This section looks for the pressure at which the volume per atom of MoPbO3 (cubic perovskite) is 12.332 Å³, within 0.020 Å³. All runs use PBEsol in VASP 6.6.1. Calculations can be carried out only at the following settings: 0, 2, 4 and 6 GPa.

The search starts at 0 GPa, which gives 12.558 Å³. So far the result is too high, and pressure lowers the volume per atom. This points to 4 GPa as the next setting, which yields 12.328 Å³. This meets the target of 12.332 Å³ within the tolerance, and no further runs are needed after two runs.